Determination of the pressure at which KNaAl2Ge2 (P4mm) attains a specified change in volume per atom

At which pressure does the change in volume per atom of KNaAl2Ge2 (P4mm) come to −13.17 %, to within 0.50 %? This is answered here by optB86b-vdW calculations using VASP. Only the settings 2, 4, 6 and 8 GPa can be used for runs.

At 2 GPa, a value of −5.89 % is obtained. The first run was made at an extreme of the available settings, and the value obtained was too high. Only the settings on one side therefore remain, and 6 GPa is taken next. It gives −12.99 %. The result agrees with the target, −13.17 %, to within the tolerance. The search is therefore stopped.